This section follows a search for the biaxial strain in the (001) plane that brings the mean nearest-neighbour distance of Si3Ge5 (P-43m) to 2.452 Å, with a tolerance of 0.001 Å, based on PBE runs in GPAW. Runs are available at -1, -0.5, 0, +0.5 and +1 % and at no other settings, which means the setting in question can only be one of these.

Starting at -0.5 %, the calculation gives 2.436 Å. It is known that stretching a crystal usually moves its atoms apart. With the current value too low, this pointed the search toward +0.5 %, and the run there gave 2.446 Å. Drawing a straight line through the two most recent points puts the target at roughly +1.10 %, and the run at +1 %, the nearest available setting, yields 2.452 Å. The result is within the tolerance of the target, which concludes the search.